**Mo2SeS3 (single layer): setting the minimum direct gap by strain along a shortest lattice vector under uniaxial stress**

We want to know at what strain along a shortest lattice vector under uniaxial stress the minimum direct gap of Mo2SeS3 (single layer) comes to 1.548 eV, give or take 0.008 eV. To find out, we run PBE in GPAW 26.7.0. Runs can only be done at the following settings: -2.4, -1.2, 0, +1.2 and +2.4 %.

Starting at 0 %, we obtain 1.595 eV. The value is above the target, but from a single run we cannot tell the direction. A second run at −1.2 % gives 1.636 eV. The linear estimate from the last two runs is about +1.4 %. At +1.2 %, the nearest available setting, we get 1.549 eV. That falls within the tolerance, so the search is finished.